**A screen of films with (10-10) faces for a desired surface energy**

Among 14 films with (10-10) faces, the search is for a crystal with a surface energy of 3.25 J/m², within 0.10 J/m², and the candidates are taken one by one and calculated with PET-MAD-S 1.6 using UPET 0.3.1.

As a starting point, the table below collects the mean nearest-neighbour distance of each candidate, as obtained in earlier calculations.

```
candidate        crystal structure    film  mean nearest-neighbour distance (Å)
Ru(10-10)                      hcp  18.8 Å                                 2.62
Zr2HfCN2(10-10)              P-3m1  11.2 Å                                 2.18
Re2C(10-10)               P6_3/mmc   5.0 Å                                 2.05
Al3CoNi2(10-10)              P-3m1  14.0 Å                                 2.41
RbC8(10-10)                 P6/mmm  12.9 Å                                 1.61
GaN(10-10)                wurtzite   5.5 Å                                 1.84
LiAgF2(10-10)                 R-3m   4.3 Å                                 1.90
YSc2N3(10-10)                P-3m1   8.5 Å                                 2.10
CsCdBr3(10-10)            P6_3/mmc  13.2 Å                                 2.97
AlAg(10-10)                   R-3m   5.9 Å                                 2.69
HfN(10-10)               NiAs type  10.8 Å                                 2.22
YMg2(10-10)               P6_3/mmc  15.6 Å                                 3.15
Sc2In(10-10)              P6_3/mmc   4.3 Å                                 2.95
Sn2PbS3(10-10)               P-3m1  14.5 Å                                 2.67
```

Among films with (10-10) faces, a larger mean nearest-neighbour distance has mostly gone together with a lower surface energy in earlier results, which provides a guide for the search.

Starting with YSc2N3(10-10), the calculation gives a surface energy of 3.13 J/m². With the value too low, the next choice is Re2C(10-10), which has a smaller mean nearest-neighbour distance of 2.05 Å and gives 3.25 J/m². It follows that this is the crystal being looked for, found after two runs.